Which of 8 crystals that contain platinum has a density of 9.68 g/cm³, within 0.20 g/cm³? The density is calculated with RPBE in VASP 6.6.1, one candidate at a time. Known mean atomic masses of the candidates:

| candidate | mean atomic mass (u) |
|---|---|
| FePt (P4/mmm) | 125.5 |
| CuPt (P4/nmm) | 129.3 |
| PtSe (WC type) | 137.0 |
| PdPt (R-3m) | 150.8 |
| ScPt (CsCl type) | 120.0 |
| PtRh (rock salt) | 149.0 |
| PtSb (rock salt) | 158.4 |
| PtS (P4_2/mmc) | 113.6 |

The selection was guided by earlier results for crystals that contain platinum, according to which those with a higher mean atomic mass mostly have a higher density. For PtRh, taken first, the density is found to be 14.06 g/cm³. The value exceeds the target. A lower mean atomic mass is chosen, that of ScPt (120.0 u), giving 10.77 g/cm³. Above target, hence a candidate with a lower mean atomic mass: PtS (mean atomic mass 113.6 u) gives 9.70 g/cm³. With this result the search ends, since this crystal is the one being looked for.